**Screening crystals of space group Fm-3m for a chosen longitudinal speed of sound**

The question was which of 12 crystals of space group Fm-3m came to a longitudinal speed of sound of 1.943 km/s, within 0.200 km/s. Candidates were calculated one after the other with PBE in GPAW. Before the runs, the mean atomic mass of all candidates was available, as follows.

```
candidate,mean atomic mass (u)
ZrZnF6,34
Cs2SrPbF6,67
Sr2HfGeO6,52
Mn3Al,48
Cs2MoCl6,64
Ca6SiCO2,31
Nb3W,116
Cs2SiF6,45
Cs2AlAgBr6,88
Ba2YNbO6,55
SrTi2PbO6,49
Rb2SeBr6,81
```

Previous results for crystals of space group Fm-3m had shown that the longitudinal speed of sound was mostly lower where the mean atomic mass was higher. This was used to pick candidates.

1. First candidate: ZrZnF6. Its longitudinal speed of sound came out as 6.017 km/s.
2. Since the value was too high, the next candidate needed a higher mean atomic mass. Rb2SeBr6, at 81 u, was run and gave 2.077 km/s.

That matched the target of 1.943 km/s within the tolerance, and the search among crystals stopped here.